Here there are 9 crystals that contain scandium, and the goal is the one whose formation energy comes to -1.0354 eV/atom, within 0.1000 eV/atom. Each candidate is calculated separately with r2SCAN, using the unnamed code.

The earlier calculations give us the volume per atom of every candidate, as the table shows:

| candidate | volume per atom (Å³) |
|---|---|
| La3Sc (Imm2) | 34.376 |
| Sc4GaN5 (Immm) | 11.021 |
| ScPb2SbO6 (Amm2) | 13.548 |
| YSc3Ga2N6 (P3m1) | 11.246 |
| KScZr2O6 (P4/mmm) | 13.490 |
| LaLuSc2O6 (I-42m) | 12.608 |
| Sc2GeTe (I-42d) | 32.014 |
| YScN2 (Pmmn) | 13.040 |
| ScVO4 (I4_1/a) | 10.413 |

Earlier results for crystals that contain scandium show that a larger volume per atom mostly goes with a higher formation energy, and we use that to pick the next candidate.

Beginning with ScVO4, we get a formation energy of -3.1213 eV/atom. The value is too low. The next choice is therefore Sc2GeTe, which has a larger volume per atom of 32.014 Å³, and its result is -0.6913 eV/atom. We're above the target, so we pick ScPb2SbO6, whose volume per atom of 13.548 Å³ is smaller. That gives -1.9906 eV/atom. So here is where the search ends up. Going by the results so far and the rule we used to steer it, the crystal we want should have its volume per atom somewhere between 13.548 Å³ and 32.014 Å³, but none of the untried candidates falls in that window. After three runs, the closest we got was the value of Sc2GeTe, at -0.6913 eV/atom.